Which of the crystals of three elements has the wanted effective electron mass?

Here it is shown how one of 9 crystals of three elements can be found with an effective electron mass within 0.01 mₑ of 0.41 mₑ. Each calculation is made with LDA in FLEUR MaX-R8.1 and covers a single candidate. Before these calculations, the crystal structures had been relaxed with PBEsol. From earlier calculations, the minimum direct gap is already available for every candidate. These values are shown below.

\begin{tabular}{lr}
\hline
candidate & minimum direct gap (eV) \\
\hline
NaPt2S3 (R-3m) & 0.964 \\
Hg2IBr (I4mm) & 2.088 \\
Sc3In2N5 (I4/mmm) & 0.467 \\
CsPbF3 (cubic perovskite) & 2.539 \\
ScIn2N3 (P-3m1) & 1.239 \\
Mg2SbCl (P3m1) & 0.750 \\
AlInO3 (R-3c) & 2.089 \\
NaMgAs (P4/nmm) & 0.899 \\
SiSnC2 (P6\_3mc) & 2.419 \\
\hline
\end{tabular}

From earlier results it is known that, for crystals of three elements, the effective electron mass is mostly larger when the minimum direct gap is larger. This rule, which is limited to crystals of three elements, is followed here. First, SiSnC2 is calculated, and a value of 0.36 mₑ is found. The value is too low. The next candidate is therefore CsPbF3, whose minimum direct gap of 2.539 eV is larger, and 0.41 mₑ is found for it. The crystal that was sought has thus been found.